## Searching crystals that contain arsenic for a target elastic constant C11

The aim is to identify one of 12 crystals that contain arsenic with an elastic constant C11 of 87.4 GPa, accurate to 4.0 GPa, and PET-OMat-S calculations in UPET are carried out candidate by candidate. Earlier calculations provide the mean nearest-neighbour distance for every candidate, as summarised below.

| candidate | structure | mean nearest-neighbour distance (Å) |
|---|---|---|
| In4As3P | I-42m | 2.627 |
| CdAs2O6 | P-31m | 1.921 |
| Al2In3SbAs4 | R3m | 2.600 |
| GaInAs2 | P-4m2 | 2.557 |
| Al6As5P | P3m1 | 2.455 |
| ZnInAsSe | R3m | 2.532 |
| Ga7As5P2 | R3m | 2.442 |
| AlGa2AsN2 | P3m1 | 2.024 |
| La2AsN | P3m1 | 2.546 |
| Al2GaTlBAs5 | R3m | 2.400 |
| Ga2InAs3 | I-4m2 | 2.534 |
| Al4AsP3 | P6_3mc | 2.395 |

Earlier results for crystals that contain arsenic show that those with a larger mean nearest-neighbour distance mostly have a lower elastic constant C11, and this trend guided the choice of candidates. Al6As5P is taken as the first candidate and yields 131.3 GPa. Because the last value is too high, Al2In3SbAs4 is chosen next for its larger mean nearest-neighbour distance of 2.600 Å, yielding 86.1 GPa. The crystal thus satisfies the requirement, and the search concluded after two runs.